For Li2S (antifluorite), we look for the thickness of a film with (111) faces that brings the ionisation energy to 4.630 eV, within 0.005 eV. The runs are done with PBE in GPAW 26.7.0. Runs can only be done at 6.6, 9.9, 13.2 and 16.5 Å. Nothing in between is available.

We start at 13.2 Å and obtain 4.642 eV. With the value too high and no trend from one run, the next calculation at 9.9 Å gives 4.669 eV. Wrong direction: the next setting is 16.5 Å, on the opposite side, and it yields 4.628 eV. This lies within the tolerance, and the search ends.